### Screening of crystals that contain germanium for a target band gap

Which of 11 crystals that contain germanium has a band gap of 2.297 eV, within 0.100 eV? Candidates were calculated one at a time using evGW0@r2SCAN in VASP 6.6.1. Structural relaxation had been done separately, with HSE06.

Known values of the mean atomic mass for the candidates are tabulated below.

```
candidate       structure  mean atomic mass (u)
SiGeSn2O8           I-4m2                    39
TiNiGe       half-Heusler                    60
SiGe               P6_3mc                    50
Ti4NiPt3Ge4         P-43m                    94
Zr2TiGeO8            Cmm2                    36
Ti4Ni3PtGe4         P-43m                    71
SiGe2Sn3N8             Cm                    46
Zr2SiGeO8           I-4m2                    34
Zn2GeSnO6              R3                    42
SiGe                P-6m2                    50
TiPtGe       half-Heusler                   105
```

Previous results for crystals that contain germanium had shown that a higher mean atomic mass was mostly accompanied by a smaller band gap, and the next pick was based on this.

1. The search started with SiGe (P6_3mc), which gave 1.080 eV.
2. The value was below the target. Zr2TiGeO8 followed, with a lower mean atomic mass of 36 u, and yielded 4.263 eV.
3. The last two results, joined by a straight line, indicated a mean atomic mass of roughly 45 u. The next candidate was SiGe2Sn3N8 (46 u), giving 2.011 eV.
4. A straight line through the last two results put the target at a mean atomic mass of about 45 u. Of the remaining candidates, Zn2GeSnO6 came nearest (42 u) and gave 4.249 eV.

Result: no crystal found. The rule used for the search, together with the results obtained, indicated a mean atomic mass between 42 u and 46 u. None of the candidates not yet tried lay within those limits. The closest was SiGe2Sn3N8, at 2.011 eV. In total, four runs were made.